For Ge5Sn (Cm), the pressure is varied until the lattice parameter a reaches 15.212 Å within 0.007 Å, with each run calculated by PBEsol in GPAW. The choice is limited to 0, 0.5, 1, 1.5 and 2 GPa, because runs were possible only at these settings.

We start at 0 GPa, which gives 15.300 Å. Up to this point the value was too high. It is known that pressure usually shortens the lattice parameters, so the search moved to 0.5 GPa and obtained 15.262 Å. A linear estimate based on the last two runs points to about 1.16 GPa. We therefore run at 1 GPa, the closest available setting, and obtain 15.227 Å. The last step was in the right direction but too short. Continuing to 1.5 GPa gives 15.194 Å. The neighbouring settings 1 GPa and 1.5 GPa gave results on either side of 15.212 Å, but neither came within the tolerance. The closer of the two was 1 GPa, with 15.227 Å. A straight line between the two results reaches 15.212 Å at about 1.23 GPa.